The goal here is to find the biaxial strain in the (0001) plane at which ZrCo6Ge6 (P6/mmm) has a density of 8.577 g/cm³, within 0.030 g/cm³. We answer this with LDA, using SIESTA 5.4.2. Keep in mind that the settings are fixed in advance. Only -1.5, 0, +1.5 and +3 % can be used.

At 0 %, the first run gives a value of 8.949 g/cm³.

To correct a value that is too high, we use the fact that stretching a crystal usually lowers its density. This leads to +3 %, and the run gives 8.572 g/cm³. This is within the tolerance, so the search ends after two runs.